At what biaxial strain in the (001) plane does the minimum direct gap of La2Sn2O7 (Fd-3m) come to 2.94 eV, within 0.01 eV? To answer this, we carried out PBEsol calculations with VASP. Only the settings -4.5, -3, -1.5 and 0 % are accessible in these calculations.

The first run, at 0 %, gives 2.83 eV. Because the first run was made at an extreme setting and its value came out too low, the search can move in one direction only. With -1.5 %, the result is 2.88 eV. Fitting a straight line to the last two points gives an estimate of about -3.3 %. The next run is at the nearest available setting, -3 %, and gives 2.92 eV. The last step helped but was not large enough. A run further on, at -4.5 %, gives 2.94 eV. The result falls within the tolerance, which completes the search after four runs.

Each run mentioned in the text appears in the table below, arranged in the order of calculation.

```
strain (%)  minimum direct gap (eV)
0                              2.83
-1.5                           2.88
-3                             2.92
-4.5                           2.94
```